This entry seeks the strain along [11-20] under uniaxial stress at which ZrS2 (CdI2 type) has a minimum direct gap of 2.655 eV. A deviation of 0.008 eV is accepted. The runs use HSE06@PBE in GPAW 26.7.0. Before these calculations, all structures were relaxed with rev-vdW-DF2. Runs are available only at the following settings: -2.4, -1.6, -0.8 and 0 %.

At 0 % the result is 2.669 eV. The opening run used the extreme setting at one end. Its value lay above the target. The remaining candidates all lie on one side of it. Of these, -1.6 % comes next. It yields 2.615 eV. The target lies between the results at -1.6 % and 0 %. The next run is at -0.8 %, between the two. It gives 2.649 eV. The result matches the target of 2.655 eV within the tolerance. The search stops after three runs.